## The volume per atom of Si2GeN4 (Pm) as a function of strain along [001] under uniaxial stress: locating the target

This part of the work searches over strain along [001] under uniaxial stress for Si2GeN4 (Pm) until its volume per atom matches 10.816 Å³ to within 0.010 Å³, using PET-OMAD-S+D3(BJ) calculations in UPET 0.3.1. Only -3, -2, -1 and 0 % are open to us as settings for the runs.

Starting from -3 %, we get 10.790 Å³.

Our current value is too low, and stretching a crystal usually gives it more volume. That tells us which side to search, so the next setting was -2 %, giving 10.840 Å³.

We have run out of settings to try. -3 % and -2 % sit next to each other and their results straddle 10.816 Å³, but neither is close enough. The better of the two is -2 %, giving 10.840 Å³. A linear estimate places the target near -2.5 %.